I searched 9 crystals of space group P4/mmm for a formation energy of -2.940 eV/atom, allowing 0.100 eV/atom either way, calculating one candidate at a time with PBEsol in VASP.

For reference, this table shows the mean nearest-neighbour distance of each candidate from earlier calculations.

```
candidate,mean nearest-neighbour distance (Å)
In8Te3SO8,2.387
TiNiSi2,2.571
BaHf3O6,2.175
In2Pd,2.805
BaNaTa2O6,2.173
NbCo2Pt,2.607
Cs2LiBiBr6,2.963
LaHfN2,2.436
TiCdSeO2,2.214
```

In my earlier results for crystals of space group P4/mmm, those with a larger mean nearest-neighbour distance mostly also have a higher formation energy. I used this to guide the choice, but only within crystals of space group P4/mmm.

I calculated LaHfN2 first. The result was -1.365 eV/atom. Since the result was too high, the next candidate needed a smaller mean nearest-neighbour distance. I chose BaNaTa2O6, with 2.173 Å, and got -2.891 eV/atom. With this result within the tolerance, the search is over after two runs, and this is the crystal I was after.